Finding a crystal with a chosen maximum zone-centre phonon frequency without LO shift among crystals that contain niobium

Which of 11 crystals that contain niobium had a maximum zone-centre phonon frequency without LO shift of 371.56 cm⁻¹, within 20.00 cm⁻¹? To find out, we calculated the maximum zone-centre phonon frequency without LO shift of one candidate at a time, using HSE06 in the unnamed plane-wave code.

To guide the search, we used the mean atomic mass, which was already known for all candidates. The table below gives it.

| candidate | mean atomic mass (u) |
|---|---|
| ZrNbN2 (P4/mmm) | 53.0 |
| NbMoSi (P-62m) | 72.3 |
| Nb4Se3S (P-6m2) | 80.1 |
| Sc2TaNbO8 (P2) | 41.0 |
| Nb2AlN (R-3m) | 56.7 |
| NbVN2 (P3m1) | 43.0 |
| NbMo3 (Immm) | 95.2 |
| NbMoSi4 (C2/m) | 50.2 |
| NbMo3 (Fm-3m) | 95.2 |
| Nb3Co2Cu (P4/mmm) | 76.7 |
| NbAl5Pt2 (I4/mmm) | 77.2 |

We used a trend seen in earlier results for crystals that contain niobium: those with a higher mean atomic mass mostly had a lower maximum zone-centre phonon frequency without LO shift. This guided which candidate we picked. The search started with NbMo3 (Fm-3m). The calculation gave 259.50 cm⁻¹. Too low. We moved to a crystal with a lower mean atomic mass and chose Nb4Se3S, at 80.1 u. Its result was 380.95 cm⁻¹. That was close enough, and we had found the crystal we were after.